MnGa4 (Im-3m): adjusting the biaxial strain in the (110) plane to match a given volume per atom

Let us find the biaxial strain in the (110) plane at which MnGa4 (Im-3m) reaches a volume per atom of 17.303 Å³, to within 0.040 Å³. We try settings one at a time, calculating each with the unnamed plane-wave code at the r2SCAN level. The available settings are limited to -1, 0, +1 and +2 %.

Run one is at +2 % and yields 17.561 Å³. The current value is too high, and stretching a crystal usually gives it more volume. Both together point to +1 % as the next setting. Running it gives 17.312 Å³. This meets the target of 17.303 Å³ within the tolerance, which took two runs in all.